### The band gap of ZnCdSeS (Pmc2_1) as a function of strain along [010] under uniaxial stress

At which strain along [010] under uniaxial stress does the band gap of ZnCdSeS (Pmc2_1) reach 0.87 eV, within 0.01 eV? Calculations with PBEsol in VASP are used to answer this. Calculations are available at -1.2, 0, +1.2 and +2.4 % and at no other settings.

The first run, at 0 %, gives 0.95 eV. The value exceeds the target, but one run alone does not reveal which way the setting should change. A second run at +2.4 % gives 0.87 eV. Here the result agrees with the target of 0.87 eV to within the tolerance, and the search closes after two runs.